We seek, among 12 films that contain cadmium, a crystal with an ionisation energy of 5.764 eV to within 0.100 eV. Each candidate is calculated in turn with r2SCAN, using the unnamed plane-wave code.

For each of the candidates, the band gap has been determined in previous calculations. The values are as follows.

```
candidate	crystal structure	film	band gap (eV)
CdHgS2(100)	Pna2_1	7.2 Å	1.466
Zn2CdHg2Te5(010)	Imm2	6.7 Å	1.310
Mg2CdSe3(010)	Cc	12.7 Å	2.699
Mg2ZnCd2S5(100)	Imm2	8.0 Å	2.727
Zn2Cd2SeS3(11-20)	R3m	6.0 Å	2.289
Zn4CdTe4Se(100)	Imm2	8.6 Å	2.172
Cd5SeS4(11-20)	R3m	6.3 Å	2.094
Zn2CdSe3(10-10)	P6_3mc	7.1 Å	1.939
Mg2CdO3(10-10)	P-3m1	5.4 Å	0.321
CdSiP2(110)	I-42d	14.0 Å	1.361
CdF2(111)	fluorite	9.5 Å	3.988
K2ZnCdBi2(11-20)	P-6m2	4.8 Å	1.271
```

The candidates are chosen with a rule drawn from earlier results for films that contain cadmium, in which those with a larger band gap have mostly shown a higher ionisation energy.

For the first candidate, Zn2CdHg2Te5(010), the ionisation energy is found to be 5.161 eV. Since the result falls short of the target, we turn to a larger band gap and take CdHgS2(100), with 1.466 eV, which gives 5.984 eV. The value is above the target, and the next candidate is therefore CdSiP2(110), whose band gap of 1.361 eV is smaller. Its result is 5.683 eV. This meets the target 5.764 eV within the tolerance, and the search among the crystals concludes after three runs.